### Strain normal to the plane of LiCrRu2 (Heusler) as a function of biaxial strain in the (001) plane

At which biaxial strain in the (001) plane does the strain normal to the plane of LiCrRu2 (Heusler) reach 0.4 %, within 0.1 %? Calculations with PET-MAD-S 1.6 in UPET answer this. Runs are possible only at -1, -0.5, +0.5 and +1 %.

The first run, at −1 %, gives 0.7 %.

The value so far is too high. We know that a crystal that is stretched in a plane usually gets thinner across it. This points to +0.5 % as the next setting. It gives −0.3 %.

By a linear estimate, the target lies at about −0.55 %. The next run is at −0.5 %, the nearest available setting. It yields 0.3 %.

This falls within the tolerance of the target value, 0.4 %. The search ends after three runs.